Finding the pressure that gives SnAs (rock salt) a chosen lattice parameter a

In this part I wanted to find out at which pressure the lattice parameter a of SnAs (rock salt) reaches 5.6866 Å, within 0.0050 Å. To answer this I ran calculations with PBEsol in Quantum ESPRESSO. The settings available to me were 0, 1, 2, 3 and 4 GPa, and no others.

I began with a run at 0 GPa, which gave 5.7117 Å.

Because pressure usually shortens the lattice parameters, and my value was too high, I tried 1 GPa next and obtained 5.6840 Å. Because this result is within the tolerance of the target, I did not need any further runs.